# Finding the biaxial strain in the (010) plane that gives TiTa (Cmmm) a target volume per atom

I look for the biaxial strain in the (010) plane at which the volume per atom of TiTa (Cmmm) comes to 17.624 Å³, within 0.020 Å³, using r2SCAN in the unnamed code. I can give results for -1, -0.5, 0, +0.5 and +1 % only, since these are the settings at which runs are possible.

The run at 0 % comes first and gives 17.533 Å³.
The last result was too low. Since stretching a crystal usually gives it more volume, the target lies toward +1 %, and that run gave 17.695 Å³.
A linear estimate gives about +0.56 %. The nearest setting to that is +0.5 %, where the result is 17.615 Å³.
That is close enough to the target of 17.624 Å³, and the search ends here.

All runs mentioned so far are summarized below, in the order they were done.

\begin{tabular}{lr}
\hline
strain (\%) & volume per atom (Å³) \\
\hline
0 & 17.533 \\
1 & 17.695 \\
0.5 & 17.615 \\
\hline
\end{tabular}